The aim is to find the pressure for which VMoS5 (I4mm) has a volume per atom of 26.95 Å³, to within 0.50 Å³. Calculations with PBE, carried out in VASP 6.6.1, serve this purpose. Calculations can be performed only at the following settings: 0, 2, 4 and 8 GPa.

At 8 GPa, the first run produces a value of 25.70 Å³.

The result so far is too low. The relation that pressure lowers the volume per atom determines the side on which the search continues, and the calculation at 2 GPa yields 29.36 Å³.

As the target falls between the results for 2 GPa and 8 GPa, the next calculation is performed at 4 GPa, an intermediate setting. It returns 28.31 Å³.

The settings 4 GPa and 8 GPa are adjacent among those available, and the target of 26.95 Å³ lies between their results, yet neither result falls within the tolerance. The closer of the two is 8 GPa, with 25.70 Å³. Linear interpolation between the two results places the target at about 6.1 GPa.